### Which biaxial strain in the (100) plane gives WMoSi4 (P2) the mean nearest-neighbour distance we want?

The task is to find the biaxial strain in the (100) plane at which WMoSi4 (P2) has a mean nearest-neighbour distance of 2.556 Å, within 0.001 Å. I use PBEsol in GPAW for the calculations. Keep in mind that the calculations cover just 0, +0.5, +1 and +1.5 %. Values in between were not computed.

The first calculation is at +1 %. It gives 2.574 Å.
With the value too high, I look at what we know: stretching a crystal usually moves its atoms apart. This points me to 0 %, and that run gives 2.556 Å.
This meets the target of 2.556 Å within the tolerance, and the search stops.